For PtMo (Pmma), which biaxial strain in the (010) plane brings the Fermi velocity to 3.808 ×10⁵ m/s, within 0.010 ×10⁵ m/s? We calculate it with r2SCAN, using VASP. The available runs are at -2.4, -1.6, -0.8 and 0 % only.

Starting from 0 %, we obtain 3.990 ×10⁵ m/s.

The first run used an end of the available range and gave a value above the target. Only settings on one side remain, so -0.8 % is run next. It gives 3.889 ×10⁵ m/s.

From the last two runs, a straight line gives about -1.44 %. Closest available is -1.6 %, which gives 3.803 ×10⁵ m/s.

That is within the tolerance, so the search stops here.